We asked at which strain along [001] under uniaxial stress the transverse strain of Fe3Co3Ni5Pt (Pm) reaches −0.5 %, to within 0.1 %, and answered this with EAM calculations in LAMMPS. The setting can take only the values -2.4, -1.2, +1.2 and +2.4 %, and no other values were available for the calculations.

The first run, at −2.4 %, gives 1.0 %.

Our value is too high. We know that a crystal that is stretched in one direction usually shrinks across it, so the next setting to try is +1.2 %, and it yields −0.5 %. With −0.5 % at +1.2 %, the target is met, after two runs.